# Matching a target change in volume per atom of CsF (rock salt) through adjustment of the pressure

The question considered here is which pressure brings the change in volume per atom of CsF (rock salt) to -10.9 %, to within 0.4 %. It is answered by calculations in VASP 6.6.1 with r2SCAN. Runs were possible at 1, 2, 3 and 4 GPa only, and the discussion below is confined to these settings.

The search begins at 2 GPa, where the result is -6.3 %.

As the value exceeds the target and the direction of change is not yet known, a second run is carried out at 1 GPa. It gives -3.4 %.

The straight line defined by the last two results crosses the target at roughly 3.6 GPa. The run at 4 GPa, the nearest setting, gives -10.7 %.

As this value is within the tolerance of the target, the search is concluded, having required three runs in total.